This search looks for the shear strain between [11-20] and [1-100] that gives Al2GaB3N6 (P3m1) a mean nearest-neighbour distance of 1.6547 Å, within 0.0006 Å. Each run is a calculation with PBEsol in the unnamed code. The calculations could be run only at 0, +1.5, +3 and +4.5 %.

A first run at 0 % returns 1.6588 Å.
Starting at one end of the range gave a value above the target. The search can now only go in one direction. It continues with +3 %. The result there is 1.6513 Å.
A straight line through the last two runs reaches the target at about +1.6 %. The nearest available setting is +1.5 %, which gives 1.6550 Å.
This result is close enough to the target of 1.6547 Å. The search is over after three runs.